The task is to find, among 12 crystals of three elements, a crystal with a Debye temperature of 265 K to within 10 K. Each candidate is calculated in turn with SevenNet-0 in SevenNet.

Values of the volume per atom from earlier calculations are available for all candidates and appear in the table that follows.

```
candidate          volume per atom (Å³)
Al4BAs5 (Imm2)                     21.4
NiAgIr2 (P4mm)                     14.3
Ba2GeTe3 (P-3m1)                   37.6
Al2TeS2 (I4_1md)                   26.5
HfCu2Si2 (I4/mmm)                  14.2
Mg3CdO4 (P2/m)                     10.8
Mg3N2O8 (P2_1/c)                   11.1
Y2Si2O7 (Fd-3m)                    10.4
YAlN2 (P3m1)                       14.6
Rh2SiGe (P2_1/c)                   14.8
Li4NiF7 (F-43m)                    12.6
CoPdPt (P3m1)                      14.1
```

Among crystals of three elements, a larger volume per atom has mostly gone with a lower Debye temperature in earlier results, which helped direct the search.

1. Starting with CoPdPt, the calculated Debye temperature is 298 K.
2. The result is above the target, so YAlN2, with a larger volume per atom of 14.6 Å³, is calculated next and gives 378 K.
3. Against the rule of thumb, the step to YAlN2 moved the result away from the target. The volume per atom is therefore not all that matters, and we carry on. With the result too high, the search moves to Rh2SiGe, whose volume per atom of 14.8 Å³ is larger, and obtains 267 K.

Since this result lies within the tolerance, the crystal is the one sought, and no further candidates were needed.